The goal is a surface energy of 1.544 J/m² for ScAlN2 (P3m1), with a tolerance of 0.010 J/m², and the setting we vary is the thickness of a film with (11-20) faces. Each run is a PET-OMat-S calculation in UPET. Runs exist for 5, 6.7, 8.3 and 10 Å. Those are the only settings we can pick from.

The first run, at 10 Å, gives 1.343 J/m².

So the opening run was at the edge of the range, and it gave too low a value. There is no room to go further out, which means every remaining candidate is on one side. We take 6.7 Å next and get 1.403 J/m².

The last step helped but didn't get us there, so we push on to 5 Å, which gives 1.538 J/m².

That meets the target of 1.544 J/m² within the tolerance. The search took three runs in total.